The minimum direct gap of crystals that contain caesium: a search for a given value

Which of 11 crystals that contain caesium has a minimum direct gap of 4.82 eV, within 0.10 eV, is examined here with HSE06 in VASP 6.6.1, the minimum direct gap being calculated for one candidate at a time. Prior to these calculations, the structures were relaxed with PBE.

The table below lists the known mean atomic mass of each candidate.

| candidate | structure | mean atomic mass (u) |
|---|---|---|
| Cs2Al2SO3 | R-3m | 50.0 |
| CsPbBr3 | cubic perovskite | 116.0 |
| Cs5RbCl6 | P2/m | 80.2 |
| CsPbF3 | cubic perovskite | 79.4 |
| CsRbSnBr6 | F-43m | 90.7 |
| CsAu3O2 | P-3m1 | 126.0 |
| CsAlBr4 | Pnma | 79.9 |
| CsAuBr3 | C2/m | 113.9 |
| CsPbCl3 | cubic perovskite | 89.3 |
| Cs2Sc2SO3 | R-3m | 54.5 |
| Cs2LiInBr6 | Fm-3m | 86.7 |

The choice of candidates was guided by earlier results for crystals that contain caesium, according to which those with a higher mean atomic mass mostly show a smaller minimum direct gap.

1. Calculation of CsAuBr3 as the first candidate yields 1.12 eV.
2. The value is too low, and Cs2Sc2SO3, having a lower mean atomic mass of 54.5 u, is therefore examined. It gives 4.07 eV.
3. This result is too low, so a crystal with a lower mean atomic mass is taken next: Cs2Al2SO3, with a mean atomic mass of 50.0 u. It gives 4.82 eV.

This crystal meets the target within the tolerance and is thus the one being looked for.